**Locating a crystal with a given substitution energy among antimony-doped crystals that contain tellurium**

The task is to find, among 11 antimony-doped crystals that contain tellurium, one with a substitution energy of 2.314 eV within 0.100 eV. Candidates are calculated one after another using PBEsol in VASP. For each candidate the change in volume per atom is known from earlier work, and the values are shown below.

| candidate | crystal structure | defect | change in volume (%) |
|---|---|---|---|
| Cd4TeSeS2 | Pmm2 | Sb-doped, cell of 32 atoms | 1.07 |
| Te2S | C2 | Sb-doped, cell of 24 atoms | -1.24 |
| CdHg2Te2Se | P3m1 | Sb-doped, cell of 24 atoms | 1.01 |
| PtTe | R-3m | Sb-doped, +1% biaxial strain in the (0001) plane, cell of 28 atoms | -0.38 |
| CdHg4Te5 | R3m | Sb-doped, cell of 30 atoms | -0.44 |
| ZnCd2HgTe4 | P3m1 | Sb-doped, cell of 32 atoms | -0.42 |
| Mg4TeSe3 | P-43m | Sb-doped, cell of 32 atoms | 1.59 |
| SnPbTe2 | P4/mmm | Sb-doped, cell of 32 atoms | -0.76 |
| TeSe5 | P1 | Sb-doped, cell of 30 atoms | 0.24 |
| ZnCd3TeSe3 | P3m1 | Sb-doped, cell of 32 atoms | -0.22 |
| MgHg2Te2S | P3m1 | Sb-doped, cell of 24 atoms | 3.21 |

To guide the choice, we rely on earlier results for antimony-doped crystals that contain tellurium: where the change in volume per atom is larger, the substitution energy is mostly higher as well. For Sb-doped Te2S, the first candidate, the calculated substitution energy is -0.037 eV. To bring the value up, we pick a crystal with a larger change in volume per atom: Sb-doped Mg4TeSe3, at 1.59 %. This gives 3.174 eV. A straight line through the last two results puts the target at a change in volume per atom of about 0.83 %. Of the remaining candidates, Sb-doped CdHg2Te2Se comes nearest (1.01 %), and it gives 0.948 eV. From a straight line through the two most recent results, we need a change in volume per atom of about 1.37 %. Sb-doped Cd4TeSeS2, with 1.07 %, is the closest of the remaining candidates and gives 2.155 eV. After four runs, the search stops without a match. Judging by the results so far and the rule that guided the search, the crystal we want should have a change in volume per atom between 1.07 % and 1.59 %, but none of the untried candidates falls in that range. The closest result was that of Sb-doped Cd4TeSeS2, at 2.155 eV.